The question for AlAs (zinc blende) is which pressure gives a lattice parameter a of 5.6721 Å within 0.0070 Å. Runs with PBEsol in SIESTA settle it. We can run the calculation at 0, 1.5, 3, 4.5 and 6 GPa, but not at any other setting.

Starting from 4.5 GPa, the calculation returns 5.6041 Å.
The current result is too low, and pressure usually shortens the lattice parameters. The search accordingly continues with 1.5 GPa and obtains 5.6722 Å.
That meets the target of 5.6721 Å within the tolerance. The search ends after two runs.